The biaxial strain in the (001) plane at which AlIn2SbP2 (Imm2) reaches a target volume per atom

Using WC in SIESTA, we determine the biaxial strain in the (001) plane at which AlIn2SbP2 (Imm2) attains a volume per atom of 26.126 Å³, to within 0.040 Å³. We compute this quantity only at -3, -2, -1 and 0 %.

The search begins at -2 %, which yields 26.376 Å³. Because stretching a crystal usually gives it more volume and the present value is too high, we choose -3 % as the next setting. It gives 26.105 Å³. This result lies within the tolerance, and the search ends. An interpolation between the calculated points reaches 26.126 Å³ exactly at about -2.92 %.